In this exercise I search 13 crystals that contain magnesium for a minimum direct gap of 4.4 eV, within 0.1 eV, calculating one candidate at a time with vdW-DF in SIESTA.

The mean atomic mass is known for all candidates. The table below shows it.

```
candidate	mean atomic mass (u)
Mg6ZnCdO8 (C2/m)	28.2
MgO (rock salt)	20.2
MgH2 (rutile)	8.8
MgZrSeC (P3m1)	51.6
MgCdSeS (P3m1)	61.9
MgH2 (Pbcn)	8.8
Mg2ZnCdO4 (R3m)	36.3
MgCdTe2 (P3m1)	98.0
MgSe (rock salt)	51.6
MgCdS2 (P3m1)	50.2
MgSi2GeN4 (I-4)	26.1
MgH2 (Pnma)	8.8
MgCdSe2 (P3m1)	73.7
```

Earlier results for crystals that contain magnesium show that those with a higher mean atomic mass mostly have a smaller minimum direct gap. I use this to choose the next candidate.

For MgZrSeC, the first candidate, I get a minimum direct gap of 1.2 eV. The result is below the target. I therefore choose MgH2 (rutile), with a lower mean atomic mass of 8.8 u, and get 4.9 eV. The last two results, joined by a straight line, point to a mean atomic mass of about 14.6 u. I pick MgO, the nearest remaining candidate with 20.2 u, which gives 4.4 eV. This is the crystal I was looking for, so the search ends after three runs.